Search over biaxial strain in the (111) plane for a specified in-plane stress of CaO (rock salt)

At what biaxial strain in the (111) plane does CaO (rock salt) have an in-plane stress of 1.7 GPa, within 0.4 GPa? This is determined by calculation, using N12 in VASP. For this study, calculations are possible at -1.6, -0.8, +0.8 and +1.6 % and at no other setting.

At -1.6 % the result is -4.2 GPa. It is known that more stretching needs more tensile stress. As the present value is too low, the next run uses -0.8 %, which returns -2.0 GPa. A straight line through the last two runs reaches the target at about +0.55 %. The nearest available setting is +0.8 %, which gives 1.9 GPa. The value falls within tolerance, which concludes the search after three runs.